The band gap of crystals that contain magnesium and the choice of a suitable crystal

Using LAK in VASP, the band gap is calculated for one candidate after another, in order to find which of 12 crystals that contain magnesium reaches 4.094 eV within 0.100 eV. Before these calculations, the structures were relaxed with PBEsol. For each candidate, the already known mean atomic mass is listed below.

```
candidate           mean atomic mass (u)
MgSc2S4 (spinel)                    34.6
Mg3P2 (P-3m1)                       27.0
MgSc3 (Imm2)                        39.8
MgV2O6 (C2/m)                       24.7
Mg2ZnCd3O6 (Cm)                     45.6
MgTiO3 (C2/c)                       24.0
MgNiF4 (Cmmm)                       26.5
MgZnHg2Se4 (I-42m)                 100.8
MgZnO2 (I-42d)                      30.4
K3NaMg4Sb4 (I4mm)                   60.4
Mg2Cd6Te3Se4S (Cm)                  90.9
CaMgAsI (Pmm2)                      66.6
```

The choice is guided by earlier results for crystals that contain magnesium: where the mean atomic mass is higher, the band gap mostly takes a smaller value.

For MgZnHg2Se4, the first candidate, the calculation gives 1.055 eV. The value is too low. Taking Mg3P2 next, whose mean atomic mass is 27.0 u and thus lower, gives 1.893 eV. Since the value is too low, a candidate with a lower mean atomic mass is chosen, namely MgTiO3 (24.0 u). The calculation gives 4.036 eV. As this agrees with the target value of 4.094 eV within the tolerance, this crystal is the one sought.